Among 12 crystals that contain carbon, we seek one with a shear modulus of 41 GPa, allowing a deviation of 6 GPa. Each candidate is calculated separately with PET-OMat-S, using UPET 0.3.1.

The following table lists the candidates together with their formation energy, which earlier calculations had already provided.

<table>
<tr><th>candidate</th><th>structure</th><th>formation energy (eV/atom)</th></tr>
<tr><td>TaNbC</td><td>P2/m</td><td>-0.5714</td></tr>
<tr><td>TaNbWC3</td><td>P-62c</td><td>-0.0423</td></tr>
<tr><td>Zn2Ga2C3</td><td>R3m</td><td>0.7992</td></tr>
<tr><td>PrRu3C2</td><td>P6/mmm</td><td>-0.0036</td></tr>
<tr><td>NbSi3C4</td><td>Cmmm</td><td>0.4570</td></tr>
<tr><td>HfV3C4</td><td>C2/m</td><td>-0.5336</td></tr>
<tr><td>NbCrC2</td><td>P-6m2</td><td>-0.0304</td></tr>
<tr><td>Si2Ge3Sn2C</td><td>Amm2</td><td>0.3278</td></tr>
<tr><td>Ge4Sn5C</td><td>Imm2</td><td>0.2628</td></tr>
<tr><td>ZrNbMoC2</td><td>R3m</td><td>-0.5055</td></tr>
<tr><td>MoSi2C3</td><td>Imm2</td><td>0.2282</td></tr>
<tr><td>SiC</td><td>zinc blende</td><td>-0.2671</td></tr>
</table>

Since earlier results for crystals that contain carbon show that those with a higher formation energy mostly have a lower shear modulus, the formation energy served as a guide in choosing the next candidate.

For TaNbC, the first crystal tried, the result is 99 GPa. Since the value lies above the target, the search moves to a higher formation energy and takes TaNbWC3 (-0.0423 eV/atom), which yields 139 GPa. Contrary to the rule of thumb, TaNbWC3 took the value further from the target. The formation energy evidently does not decide the outcome by itself, and the search goes on. To bring the value down, the search turns to Zn2Ga2C3, which has a higher formation energy of 0.7992 eV/atom. Its result is 42 GPa. This crystal is therefore the one the search was looking for, found after three runs.